Of 11 films that contain aluminium, one is sought whose ionisation energy comes to 5.523 eV, within 0.060 eV. Each candidate is calculated in turn with PBE in Quantum ESPRESSO 7.5. From earlier calculations, the candidates have the following values of band gap:

```
candidate,crystal structure,film,band gap (eV)
ScAl2InO6(010),P2_1/c,7.7 Å,1.611
AlInO3(11-20),R3m,11.5 Å,1.530
Ga3AlN4(11-20),P3m1,4.8 Å,1.352
AlGa3InP5(100),–,"9 Å, In at the surface",1.258
AlInSbAs(11-20),R3m,8.8 Å,0.927
Sc2AlInN4(11-20),P3m1,5.2 Å,1.180
AlP(10-10),wurtzite,13.5 Å,1.756
LiAlO2(11-20),R-3m,7.1 Å,3.253
Al2AsP(11-20),R3m,7.9 Å,1.278
Al3Sb2As(11-20),P3m1,6.4 Å,0.157
Al3GaSb2P2(11-20),R3m,6.2 Å,0.201
```

Earlier results for films that contain aluminium show that those with a larger band gap mostly have a higher ionisation energy. This guides the choice among the candidates. For the first candidate, Al3GaSb2P2(11-20), the ionisation energy comes out as 5.082 eV. To raise the result, a crystal with a larger band gap is taken: AlInSbAs(11-20) (0.927 eV). Its result is 4.944 eV. For AlInSbAs(11-20), the result moved the wrong way. The band gap is therefore not the only guide. Since the value lies below the target, ScAl2InO6(010) is chosen next for its larger band gap of 1.611 eV. It yields 5.871 eV. Drawing a straight line through the last two results gives a band gap of about 1.354 eV. Ga3AlN4(11-20), with 1.352 eV, lies nearest and yields 5.511 eV. Its result meets the target of 5.523 eV within the tolerance, and the search among the crystals ends.